**Finding the pressure at which FeSi (P2_13) reaches a chosen maximum zone-centre phonon frequency without LO shift**

This part asks at which pressure the maximum zone-centre phonon frequency without LO shift of FeSi (P2_13) comes to 526 cm⁻¹, with a tolerance of 2 cm⁻¹. To answer this, calculations were run with PBEsol in VASP. Only a fixed set of settings is available for the runs, namely 0, 4, 8, 12 and 16 GPa.

A first run is made at 8 GPa, and it gives 504 cm⁻¹. The value is below the target. Since a single run does not show the direction, a second run at 16 GPa is needed, and it gives 525 cm⁻¹. This value is within the tolerance, so 16 GPa is the answer, with 525 cm⁻¹. In total, two runs were needed.